Finding the biaxial strain in the (100) plane that gives Si3Ge (P-4m2) a chosen volume per atom

The task here is to find the biaxial strain in the (100) plane at which the volume per atom of Si3Ge (P-4m2) comes to 21.0 Å³, within 0.1 Å³. We answer it by calculation with PET-MAD-S 1.6 in UPET. We are restricted to the settings -1, 0, +1 and +2 %, since these are the only ones for which calculations can be run.

At +2 %, the starting point, the result is 21.4 Å³. It helps here to recall that stretching a crystal usually gives it more volume. The value obtained so far is too high, so the next run uses 0 %, on the side this indicates, and yields 20.8 Å³. A straight line through the last two points meets the target at about +0.7 %. The nearest available setting, +1 %, yields 21.1 Å³. The target of 21.0 Å³ is thus met within the tolerance, and the search ends.

The following table summarizes the runs just described, listed in the order in which they were made.

| strain (%) | volume per atom (Å³) |
|---|---|
| 2 | 21.4 |
| 0 | 20.8 |
| 1 | 21.1 |